The aim is to identify which of 9 crystals of four elements has a shear modulus of 35.51 GPa, within 2.00 GPa. The shear modulus is calculated for one candidate at a time with PET-OMat-S+D3(BJ) in UPET 0.3.1. The following values of mean nearest-neighbour distance were taken from earlier calculations on the candidates.

```
candidate           mean nearest-neighbour distance (Å)
MgZnCd3Te5 (R3m)                                  2.755
Al2Ga5InSb8 (Cm)                                  2.667
W2Mo2SeS7 (Cm)                                    2.412
Zr2BrN2Cl (Pmm2)                                  2.318
Si3Ge2SnN8 (Pm)                                   1.777
Ti4BrN4Cl3 (Fmm2)                                 2.161
Y6ScGaN8 (C2/m)                                   2.342
Ga2In3Sb2As3 (R3m)                                2.584
ZnHg2SeS2 (P3m1)                                  2.482
```

Earlier results for crystals of four elements show that those with a larger mean nearest-neighbour distance mostly have a lower shear modulus. This is used to guide the choice of candidates.

Ga2In3Sb2As3 was calculated first and yielded 24.14 GPa.

Being below the target, the result points to a smaller mean nearest-neighbour distance. For ZnHg2SeS2 (mean nearest-neighbour distance 2.482 Å), the calculation gave 18.07 GPa.

Against the expected trend, ZnHg2SeS2 moved the value further from the target. Factors other than the mean nearest-neighbour distance therefore play a part, and the search goes on. As the last result is too low, Zr2BrN2Cl, with a smaller mean nearest-neighbour distance (2.318 Å), was calculated next and gave 30.31 GPa.

A linear estimate from the last two points places the target near a mean nearest-neighbour distance of 2.248 Å. The closest remaining candidate is Ti4BrN4Cl3, at 2.161 Å, which yielded 35.79 GPa.

The target of 35.51 GPa is thereby met within the tolerance, and this crystal is identified as the one sought.